Which strain along [11-20] under uniaxial stress gives NbN (WC type) a mean nearest-neighbour distance of 2.185 Å, within 0.001 Å, is the question here, and calculations with LDA in GPAW settle it. Only the settings -3, -2, -1 and 0 % enter the calculations, so the answer must come from among them.

At 0 %, the first calculation yields 2.197 Å. The value so far is too high. Since stretching a crystal usually moves its atoms apart, the search moves to −1 %, which gives 2.191 Å. A linear estimate places the target at about −2.0 %. Taking the nearest available setting, −2 %, we obtain 2.185 Å. The value now falls within the tolerance, which ends the search after three runs.

The runs discussed above appear in order in the following table.

```
strain (%)  mean nearest-neighbour distance (Å)
0                                         2.197
−1                                        2.191
−2                                        2.185
```